Which crystal, of 10 crystals that contain barium, reaches a Young's modulus of 38.5 GPa, within 8.0 GPa? Candidates are calculated singly with MACE-MPA-0 in MACE.

Each candidate's formation energy is already known from earlier calculations, as listed below.

```
candidate     structure  formation energy (eV/atom)
BaNb2SnO6        P4/mmm                     -2.4463
BaZrAl4Si3Ge         Pm                     -0.2094
BaSrZnTeO6        F-43m                     -2.1293
BaSn2PbO6          Amm2                     -1.9274
KBaNaSnO4           P-1                     -1.8883
Ba2SiGe            Amm2                     -0.4981
Ba2NbAlO6         Fm-3m                     -3.0251
BaSr2Ti2SnO9       P3m1                     -2.9544
Ba3SrSb2           Immm                     -0.8577
Ba6AlGaO10        I-42m                     -2.5622
```

Earlier results for crystals that contain barium show that those with a higher formation energy mostly have a lower Young's modulus. This guides the choice of candidate. The first candidate is Ba6AlGaO10, with a Young's modulus of 52.3 GPa. Above the target. BaNb2SnO6 has a higher formation energy, -2.4463 eV/atom, and gives 135.0 GPa. BaNb2SnO6 goes against the rule of thumb: its result lies further from the target. The formation energy alone does not decide. The search goes on. Since the value is too high, Ba3SrSb2 is tried next for its higher formation energy of -0.8577 eV/atom. It gives 32.5 GPa. The result lies within the tolerance, so this is the crystal being sought.